Which of the crystals that contain sulfur had the wanted maximum zone-centre phonon frequency without LO shift

Among 13 crystals that contain sulfur, one was sought with a maximum zone-centre phonon frequency without LO shift of 323.7 cm⁻¹, within 6.0 cm⁻¹. The PET-OMat-S calculations, run in UPET, took one candidate at a time.

Earlier calculations had already given the mean nearest-neighbour distance of each candidate, as listed below.

```
candidate,mean nearest-neighbour distance (Å)
Ga3Ge2BiS8 (C222),2.482
NiCu3Se2S2 (Cmm2),2.277
KLaSn2S6 (P4/mmm),2.721
Cd2Hg6Se3S5 (P3m1),2.618
Mg2AlCuS4 (I-42m),2.332
Zn3Cd2TeS4 (R3m),2.446
Cd3HgSe2S2 (Pmm2),2.613
Zn3Sn5SeS7 (P3m1),2.532
NaInS2 (I-42d),2.568
K4SeS (R-3m),3.259
Mg4TeSeS2 (P-4m2),2.546
Mn4GeS8 (F-43m),2.243
Ca3Se2S (P-6m2),2.941
```

Earlier results for crystals that contain sulfur showed that those with a larger mean nearest-neighbour distance mostly had a lower maximum zone-centre phonon frequency without LO shift, and this guided the choice.

Mn4GeS8 was calculated first. Its maximum zone-centre phonon frequency without LO shift came to 439.4 cm⁻¹. Since the value was above the target, KLaSn2S6 was tried next, with a larger mean nearest-neighbour distance of 2.721 Å. The result was 319.8 cm⁻¹. That was close enough to 323.7 cm⁻¹, so this crystal was the one the search had been looking for. It took two runs.